**Finding the share of Ge replaced by Si that gives ZnGeCl6 (single layer) the wanted electron affinity**

Target: an electron affinity of 5.180 eV for ZnGeCl6 (single layer), within 0.003 eV, to be reached by adjusting the share of Ge replaced by Si. Runs use PBE in VASP. We can run at 0, 33.3, 66.7 and 100 %, nothing in between.

The first run, at 0 %, gives 5.193 eV.

First run at an end of the range: too high. Remaining settings all lie on one side, and 33.3 % is next, with 5.189 eV.

Right direction, but too short a step. Going further, to 100 %, gives 3.778 eV.

The target lies between the results at 33.3 % and 100 %, so the next run is at 66.7 %, between them. It gives 5.181 eV.

Close enough to 5.180 eV, and the search stops here.